This search finds the share of Sn replaced by Pt that gives SnS2 (CdI2 type) a density of 4.42 g/cm³, within 0.20 g/cm³. Each run is a PET-MAD-S 1.6+D3(BJ) calculation in UPET. No setting other than 0, 25, 50, 75 and 100 % can be run.

The search starts at 25 %, which gives 5.15 g/cm³. Above the target, and with one run the way to go is unclear. The run at 50 % gives 5.91 g/cm³. By a linear estimate the target lies at about 1 %. The run at 0 %, the nearest setting, gives 4.42 g/cm³. That result meets the target of 4.42 g/cm³ within the tolerance. The search stops after three runs.